### Finding the right biaxial strain in its plane for the band gap of GeSe (single layer)

The question was at which biaxial strain in its plane the band gap of GeSe (single layer) reaches 0.997 eV, to within 0.020 eV. I've tried to answer it with PBE calculations in FLEUR MaX-R8.1. These calculations start from structures relaxed earlier with PBEsol. I should mention that I'm limited to -1, 0, +1 and +2 %, and runs at any other setting aren't possible.

Starting at 0 %, I obtained 0.918 eV. Too low, then, though from one point there's no telling which way to go. I therefore did a second run at +1 %, which came out at 0.996 eV. That falls within the tolerance, so no further runs were needed.